For 9 point defects in crystals that contain boron, the task is to find one whose substitution energy equals -0.73 eV within 0.10 eV, by calculating the substitution energy of single candidates in CP2K with LDA.

The change in volume per atom of each candidate is known from earlier calculations and is listed below.

| candidate | crystal structure | defect | change in volume (%) |
|---|---|---|---|
| VB2 | P6/mmm | Mo-doped, cell of 24 atoms | 1.79 |
| GaBAs2 | R3m | Sn-doped, cell of 28 atoms | 1.72 |
| Ca3BN3 | P4/mmm | C-doped, cell of 28 atoms | -0.01 |
| BSb | zinc blende | C-doped, cell of 54 atoms | -0.36 |
| ScB2 | P6/mmm | O-doped, cell of 24 atoms | 0.33 |
| Al3Ga4BAs4N4 | P3m1 | Sb-doped, cell of 32 atoms | 1.80 |
| AlBSb2 | R3m | Ge-doped, cell of 28 atoms | 3.59 |
| Al2B3As5 | R3m | S-doped, cell of 30 atoms | 0.27 |
| Al3BAs2P2 | P3m1 | Si-doped, cell of 32 atoms | 2.60 |

The choice of candidates is guided by earlier results for point defects in crystals that contain boron, in which a larger change in volume per atom mostly goes with a lower substitution energy.

1. The search begins with C-doped BSb, giving 2.62 eV.
2. To bring the value down, the search moved to a larger change in volume per atom: Si-doped Al3BAs2P2, with 2.60 %, gave -0.69 eV.

This crystal reproduces -0.73 eV within the tolerance and is therefore the one that was looked for.